Calculations with SevenNet-0 in SevenNet 0.13.0 are used to find the share of Co replaced by Cu at which In2CoAu (Cmmm) has a formation energy of −0.074 eV/atom, to within 0.006 eV/atom. At settings other than 0, 33.3, 66.7 and 100 %, no runs could be done.

The first run, at 100 %, gives −0.098 eV/atom.

With the first run at the limit of the range and its value too low, only the settings on the far side were left to try. 66.7 % came next and gave −0.072 eV/atom.

The difference from the target is within the tolerance, and the search was complete after two runs.

An interpolation between the runs gives about 69.3 % as the setting for exactly −0.074 eV/atom.